We searched 13 crystals that contain nitrogen for a density of 8.3 g/cm³ (within 0.2 g/cm³). The density of each candidate was computed in turn with PET-OMat-S in UPET. We start from the mean atomic mass, known in advance for all candidates:

```
candidate    structure  mean atomic mass (u)
ZrHfCrN3          P3m1                  60.6
Nb2CrMoN2       P2_1/m                  60.3
Mo2AlN        P6_3/mmc                  58.2
AlGa3InN5           Cm                  42.1
ZrVN2            P-6m2                  42.5
NbVCrN3          P-62m                  39.6
Al3B3SbP2N3       P31m                  28.3
MgZn3C4N8         R-3m                  23.8
YAlInN3           P3m1                  45.5
Y3N2              R-3m                  58.9
CrWN2             Pmma                  66.0
GaB2AsN2          P3m1                  32.4
HfNb5CN5          P4mm                  60.4
```

For crystals that contain nitrogen, earlier results indicate that the density is mostly higher where the mean atomic mass is higher. We rely on this when choosing candidates. We begin with Mo2AlN, whose density comes out at 7.5 g/cm³. To bring the result up, we pick a crystal with a higher mean atomic mass, namely ZrHfCrN3 (60.6 u), and obtain 9.3 g/cm³. To bring the result down, we pick a crystal with a lower mean atomic mass, namely Y3N2 (58.9 u), and obtain 5.3 g/cm³. Since the value is too low, the next candidate should have a higher mean atomic mass. We chose HfNb5CN5, with 60.4 u, and found 8.9 g/cm³. This is too high, so we turn to a crystal with a lower mean atomic mass: Nb2CrMoN2, whose mean atomic mass is 60.3 u. It gives 8.3 g/cm³. That result lies within the tolerance, which makes this crystal the one sought. The search took five runs in total.